The aim is to find, among 12 crystals of space group P-3m1, one with a transverse speed of sound of 1.59 km/s, within 0.10 km/s. We calculate the transverse speed of sound for one candidate at a time with PET-OMat-S in UPET 0.3.1. The mean nearest-neighbour distance of every candidate is already known from earlier calculations:

```
candidate,mean nearest-neighbour distance (Å)
Hf4Cr2CN,2.4146
CrWMo2N4,2.1396
Mg2SnS3,2.6859
NiPtTe2,2.7107
TiAl2Ru3,2.6100
Mg3Bi2,2.9995
Ta2NbGe3,2.6323
GaNi9Ge2,2.5169
V3MoC2,2.0432
Al2PdGe2,2.6518
Zr3HfAl4N8,2.1438
TiTa2CN2,2.1787
```

Among crystals of space group P-3m1, a larger mean nearest-neighbour distance has mostly gone with a lower transverse speed of sound in earlier results, and the search uses that as a guide. A first calculation for TiTa2CN2 gives a transverse speed of sound of 3.31 km/s. Since that is too high, we pick TiAl2Ru3, whose mean nearest-neighbour distance is larger at 2.6100 Å. Its result is 3.37 km/s. The rule of thumb fails for TiAl2Ru3, whose result is further from the target. So the mean nearest-neighbour distance alone isn't enough, and the search continues. Since that is too high, we pick Mg3Bi2, whose mean nearest-neighbour distance is larger at 2.9995 Å. Its result is 1.48 km/s. Since that is too low, we pick Mg2SnS3, whose mean nearest-neighbour distance is smaller at 2.6859 Å. Its result is 3.32 km/s. The result is above the target, so the next candidate should have a larger mean nearest-neighbour distance. NiPtTe2, with 2.7107 Å, comes out at 1.57 km/s. The search ends with NiPtTe2, at 1.57 km/s, which meets the target of 1.59 km/s.